A wanted Fermi velocity for SrAu2 (P6/mmm): finding the right biaxial strain in the (0001) plane

Here it is shown how the biaxial strain in the (0001) plane can be found at which the Fermi velocity of SrAu2 (P6/mmm) equals 8.05 ×10⁵ m/s to within 0.01 ×10⁵ m/s. Each run is a calculation with PBE in FLEUR. Calculations can be run only at the following settings: -1.5, -1, -0.5 and 0 %.

At -1 %, the first run gives 7.98 ×10⁵ m/s.

So far the value is too low. One run is not enough to show which way to go, so the calculation is repeated at -0.5 %, giving 8.05 ×10⁵ m/s. The result is close enough to the target, 8.05 ×10⁵ m/s, and no further runs are needed. In total, two runs were made.